Problem: at which share of O replaced by N does the gap between filled and empty levels of SnSiO4 (Cmmm) reach 3.0 eV, within 0.1 eV? We answer this with calculations using r2SCAN in the unnamed code. The allowed settings are 0, 3.12, 6.25 and 12.5 %, and no others.

Start with a run at 3.12 %. This gives 2.2 eV.
The value falls short of the target. We do not yet know the direction of change, so a second run is made at 0 %. The result is 3.0 eV.
This is within the tolerance. The search ends here.